Which of the 12 crystals of three elements has a density of 11.207 g/cm³? A result within 0.500 g/cm³ is accepted, and the density is obtained for each candidate separately from MACE-MPA-0 calculations in MACE 0.3.16. Below, each candidate is listed together with its known mean atomic mass.

| candidate | structure | mean atomic mass (u) |
|---|---|---|
| MnCo2Si | Heusler | 50 |
| Ir8Si7Ge | R3 | 113 |
| FeCoPt | I4mm | 103 |
| Cr3CN2 | P-3m1 | 33 |
| Li6NiCl8 | Fm-3m | 26 |
| FePdB2 | I-4m2 | 46 |
| AlW4C3 | P6_3/mmc | 100 |
| Zr3Si3N8 | R-3m | 34 |
| Ta3Cr3C4 | P3m1 | 75 |
| Li4SiO4 | Cmcm | 13 |
| Zr3Hf5N8 | P2/m | 80 |
| VWGe4 | P4/mmm | 88 |

Earlier results for crystals of three elements show that those with a higher mean atomic mass mostly have a higher density. This is used to guide the choice of the next candidate.

A first calculation is made for FePdB2, giving 8.277 g/cm³. This is too low, so a crystal with a higher mean atomic mass is taken next: Ta3Cr3C4, whose mean atomic mass is 75 u. It gives 11.263 g/cm³. For Ta3Cr3C4, a value of 11.263 g/cm³ is found, which meets the target. The search is therefore complete after two runs.